Searching crystals of space group R3m for a target effective electron mass

This page follows a search among 13 crystals of space group R3m for an effective electron mass of 0.197 mₑ, within 0.010 mₑ. Each candidate gets its own PW91 calculation in SIESTA 5.4.2.

We start from the band gap of each candidate, which earlier calculations provide. These values appear in the table below.

```
candidate    band gap (eV)
ZnAlTlO4               0.8
MgCd4SeS4              0.9
AlInAs2                0.3
Ba4GeTe4Se             0.8
ScZnAlO4               3.3
Sr4GeTe4Se             1.1
Mg4CdS5                2.3
ScAgPt3O8              1.1
B7Sb4P3                0.4
Al4Ga3As2P5            1.0
Mg3Hg2SeS4             0.5
GaInP2                 0.5
Mg2Zn2CdO5             0.9
```

Among crystals of space group R3m, a larger band gap mostly goes with a larger effective electron mass, according to earlier results. This guides which candidate we try. First comes AlInAs2, with a result of 0.031 mₑ. Since the value is too low, we try ZnAlTlO4, which has a larger band gap (0.8 eV). It gives 0.201 mₑ. This is the crystal we look for, and no further candidates are needed.